Here we search for the share of Ti replaced by Sn at which the density of ZrTiO4 (Pmma) equals 4.67 g/cm³ to within 0.06 g/cm³, using MACE-MPA-0 in MACE 0.3.16. Calculations are only available at the following settings: 0, 25, 50, 75 and 100 %.

At 50 %, the first run gives 5.27 g/cm³. This is above the target, and one point is not enough to show which way to move. A second run at 0 % gives 4.66 g/cm³.

That falls within the tolerance, which finishes the search after two runs. To hit 4.67 g/cm³ exactly, interpolation between the runs points to about 0.8 %.